# Selection of crystals that contain germanium by density

The search looked for a density of 9.8 g/cm³, within 0.3 g/cm³, among 14 crystals that contain germanium. Each candidate was calculated in turn in UPET 0.3.1 at the PET-MAD-S 1.6 level. The mean atomic mass was already known for each candidate and is listed below.

| candidate | structure | mean atomic mass (u) |
|---|---|---|
| BaZnGeSb2 | P-6m2 | 103.8 |
| Mo4Ge3Sn | R3m | 90.0 |
| GeO2 | C222_1 | 34.9 |
| Ge7SnC4 | P3m1 | 56.3 |
| TaGe | P6_3/mmc | 126.8 |
| GeSn3F8 | C2 | 48.4 |
| NaAlGe | P4/nmm | 40.9 |
| GeSiC2 | I-42d | 31.2 |
| Pd6SiGe2 | P-62m | 90.2 |
| Ge5Pb | P2_1 | 95.1 |
| LaGaPt2Ge | Pmm2 | 134.3 |
| Ba2GePbF12 | C2/m | 48.9 |
| Co3PtSi3Ge | R3 | 66.1 |
| Si3Ge4Pb2C | R3m | 80.1 |

The choice of candidates followed earlier results for crystals that contain germanium, in which a higher mean atomic mass mostly came with a higher density.

The calculation for Mo4Ge3Sn, the starting candidate, gave 8.4 g/cm³.

The result was too low, so a crystal with a higher mean atomic mass was taken next: BaZnGeSb2, whose mean atomic mass is 103.8 u. It gave 5.2 g/cm³.

The value for BaZnGeSb2 ran against the rule of thumb. The mean atomic mass was therefore not the only factor. Since the value fell short of the target, the next candidate was LaGaPt2Ge, with a higher mean atomic mass of 134.3 u. Its result was 11.5 g/cm³.

A linear estimate from the last two results placed the target near a mean atomic mass of 126.1 u. The closest candidate left was TaGe, with 126.8 u, which gave 9.8 g/cm³.

The crystal therefore met the requirement, and the search stopped here.